Matching a wanted formation energy within crystals of space group P-3m1

Out of 14 crystals of space group P-3m1, we want the one with a formation energy of −2.2443 eV/atom, within 0.0800 eV/atom. Candidates are calculated in turn with WC, using SIESTA 5.4.2.

Here is the mean atomic mass of every candidate, which we know beforehand.

| candidate | mean atomic mass (u) |
|---|---|
| YSc2N3 | 36.81 |
| ZrHf3Nb2N6 | 74.71 |
| Cr4Sn2CN | 58.93 |
| Cd3Te2S | 104.08 |
| YIn2N3 | 60.09 |
| Ti2MoN3 | 38.95 |
| AlAuSn2 | 115.34 |
| Zr2MoN3 | 53.40 |
| Sr3TiNb2O9 | 42.70 |
| Mg3SO2 | 22.83 |
| SrAu2SnO4 | 83.03 |
| Hf4Sn2CN | 122.17 |
| WMoN2 | 76.95 |
| GaCu6Sn | 71.21 |

Among crystals of space group P-3m1, a higher mean atomic mass has mostly gone with a higher formation energy in earlier results. That guides which candidate we try.

The first candidate is ZrHf3Nb2N6, and its formation energy comes out as −1.9329 eV/atom. Since that is too high, we choose YIn2N3, with a lower mean atomic mass of 60.09 u, and obtain −0.7127 eV/atom. Against the rule of thumb, YIn2N3 landed further from the target. The mean atomic mass clearly is not the whole story, so we keep going. Since that is too high, we choose YSc2N3, with a lower mean atomic mass of 36.81 u, and obtain −2.2184 eV/atom. That matches the target −2.2443 eV/atom within the tolerance, so this is the crystal we wanted.